The objective is an in-plane stress of -6.63 GPa for Al3B5C (Amm2), to within 1.00 GPa, by adjusting the biaxial strain in the (001) plane. Each run is a PBE calculation in GPAW. Calculations are available only at the following settings: -3, -1.5, +1.5 and +3 %.

At -3 %, the initial run gives -13.87 GPa. The value so far is too low. Since more stretching needs more tensile stress, the next run uses +1.5 %, which gives 5.71 GPa.

A straight line through the last two runs reaches the target at about -1.3 %. The nearest available setting is -1.5 %, which gives -6.42 GPa. This is within the tolerance of the target, and the search ends.